Setting the mean nearest-neighbour distance of SnSeS (P3m1) through the number of layers

This workflow searches for the number of layers that brings the mean nearest-neighbour distance of SnSeS (P3m1) to 2.6144 Å (tolerance 0.0004 Å). Each run is an LDA calculation in CP2K 2026.2. Runs are possible at 1, 2, 3 and 5 layers and at no other setting.

The first run, at 2 layers, gives 2.6111 Å. The value is below the target. With only one point, the direction is not yet known, so the next run is at 3 layers, giving 2.6128 Å. The change was in the right direction but too small, so we go further, to 5 layers, which yields 2.6141 Å. The result is close enough to 2.6144 Å, and the search stops here after three runs.